Which of 14 crystals that contain potassium has a longitudinal speed of sound of 2.491 km/s, within 0.200 km/s? The longitudinal speed of sound is calculated with PET-OMat-S in UPET, one candidate at a time. The candidates and their known mean atomic mass are as follows.

```
candidate	structure	mean atomic mass (u)
K8SeS3	Pm-3m	41
KBi2	cubic Laves	152
KMgAs	P4/nmm	46
K2RuMoO6	P4/mmm	37
K2SiF6	Fm-3m	24
KNiO2	I-42d	32
K4Sb3	Cmcm	75
K3BaSe2I	P4/mmm	77
K2BiSbTe4	C2/m	115
KCrSeS	R3m	51
K4CdAsP	R3m	54
RbKBaSr5	Amm2	87
K2Li8NbVO10	P1	20
K4NiPdAs4	C2/m	62
```

For crystals that contain potassium, earlier results link a higher mean atomic mass to a lower longitudinal speed of sound in most cases. The choice follows this rule. The search starts with K3BaSe2I, which gives 3.171 km/s. This is too high, so the next candidate has a higher mean atomic mass: RbKBaSr5, with 87 u. It gives 2.319 km/s. The result is within the tolerance. This crystal is the one sought, found after two runs.